Target strain normal to the plane for Ba2CoMoO6 (Fm-3m): search over biaxial strain in the (001) plane

For Ba2CoMoO6 (Fm-3m), the biaxial strain in the (001) plane giving a strain normal to the plane of -2.191 % within 0.200 % is located by calculations with PBEsol in Quantum ESPRESSO 7.5. Runs can be performed at -2, -1, +1 and +2 %, and at no other setting.

Starting at +1 %, the calculation returns -1.106 %. It is known that a crystal that is stretched in a plane usually gets thinner across it. As the value was too high, the search moved to +2 %, and the result was -2.132 %. This is within the tolerance, and the search was stopped after two runs.